It was to be determined at which biaxial strain in the (111) plane the density of SiC (zinc blende) comes to 3.121 g/cm³ within 0.006 g/cm³. Calculations were performed with UPET at the PET-OMat-S level. Calculations can be performed only at the following settings: -1, -0.5, 0, +0.5 and +1 %.

A first calculation was made at 0 %, yielding 3.178 g/cm³. A value that is too high has been obtained up to this point. Since stretching a crystal usually lowers its density, the setting +1 % is selected next, and the result is 3.121 g/cm³. The target of 3.121 g/cm³ is thus met within the tolerance, and the search is ended after two runs.